Calculations with HSE03 in VASP 6.6.1 are used to determine the biaxial strain in the (001) plane at which the band gap of Al2SbAs (P-4m2) equals 1.133 eV, within a tolerance of 0.005 eV. Before the present calculations, all structures were relaxed with PBEsol. Runs are available at -2, -1, 0, +1 and +2 % and at no other settings.

Starting at -1 %, the value comes out as 1.235 eV. This is too high. Since a single run does not show in which direction to proceed, a second run is made at +1 %. It gives 1.222 eV. The direction is correct, yet the step was too small. We proceed to +2 % and obtain 1.132 eV. Since this is within the tolerance, the search is complete.